## Looking through crystals that contain mercury for a set volume per atom

Which of 15 crystals that contain mercury has a volume per atom of 27.363 Å³, within 0.800 Å³? The volume per atom is calculated with PBE in GPAW, one candidate at a time.

Each candidate comes with a known mean atomic mass:

| candidate | structure | mean atomic mass (u) |
|---|---|---|
| ZnHg2Te3 | Imm2 | 141.56 |
| MnHgTe2 | P-4m2 | 127.68 |
| HgSe2 | Pa-3 | 119.51 |
| GaHgSe2 | I-42m | 107.06 |
| K4HgAs2 | R-3m | 72.40 |
| Hg2SeS | P-4m2 | 128.05 |
| HgPbS2 | I4/mcm | 117.98 |
| CuAuHgI4 | P222 | 138.39 |
| ScInHgC2 | P-4m2 | 76.88 |
| Ag2HgSiTe4 | I-42m | 119.35 |
| CdHg3Se2S2 | P3m1 | 117.03 |
| Hg4Te3S | P-43m | 152.15 |
| Hg2SbBr | P3m1 | 150.71 |
| Li3Hg | Fm-3m | 55.35 |
| Cd3HgSeS3 | P3m1 | 89.12 |

In earlier results for crystals that contain mercury, those with a higher mean atomic mass mostly had a larger volume per atom. This rule shapes which candidate comes next. The search opens with CuAuHgI4. Its volume per atom is 37.526 Å³. That is too high, so the next candidate should have a lower mean atomic mass. The choice is Cd3HgSeS3, whose mean atomic mass is 89.12 u. It gives 27.060 Å³. This crystal is the one the search was looking for.